The share of Te replaced by Se is sought at which PbTe (Cmcm) has a lattice parameter c of 7.54 Å within 0.02 Å. Each run is a PET-OMAD-S calculation in UPET. Runs can be performed at 0, 12.5, 50, 75 and 100 % and at no other setting.

The first run, at 50 %, gives 7.63 Å. The value is too high. With only one run, the direction is unknown, so 0 % is tried next and gives 7.79 Å. A straight line through the last two runs reaches the target at about 78 %. The nearest available setting, 75 %, gives 7.53 Å. This meets the target within the tolerance, and no further runs are needed.